The task is to find the share of W replaced by Ta at which W2Mo (Fmmm) has a lattice parameter b of 4.487 Å, to within 0.010 Å, using calculations with r2SCAN in VASP 6.6.1. You are limited to the settings 0, 25, 50, 75 and 100 %, and no runs can be made at values in between.

We begin with a run at 50 %, which gives 4.551 Å. The value lies above the target. Since one run does not show the direction, we try 0 % next, which gives 4.481 Å. This result is within the tolerance, which completes the search.